## Finding the biaxial strain in the (0001) plane at which CrMo3N4 (P-6m2) reaches a target in-plane stress

For CrMo3N4 (P-6m2), which biaxial strain in the (0001) plane brings the in-plane stress to 10.611 GPa? We accept a result within 1.000 GPa. Calculations are done with PBEsol, using VASP. Only -1.6, -0.8, +0.8 and +1.6 % can be used as settings.

Starting at +0.8 % gives 5.683 GPa. We try +1.6 % next, because the value is too low and more stretching needs more tensile stress. The run gives 10.881 GPa. This is within the tolerance. The search ends after two runs. Interpolated between runs: 10.611 GPa at about +1.558 %.